Finding the pressure that gives Sc (hcp) its wanted density

The aim is to find the pressure at which Sc (hcp) attains a density of 3.23 g/cm³, to within 0.01 g/cm³. Calculations with PBEsol in the unnamed plane-wave code provide the answer. Runs are available at 0, 1.5, 3 and 4.5 GPa and at no other settings.

At 0 GPa, the first calculation yields 3.16 g/cm³. The current result is too low, and pressure raises the density. The next run therefore uses 1.5 GPa and yields 3.24 g/cm³.

This meets the target of 3.23 g/cm³ within the tolerance, so no further runs are needed. Interpolation between the runs puts exactly 3.23 g/cm³ at about 1.31 GPa.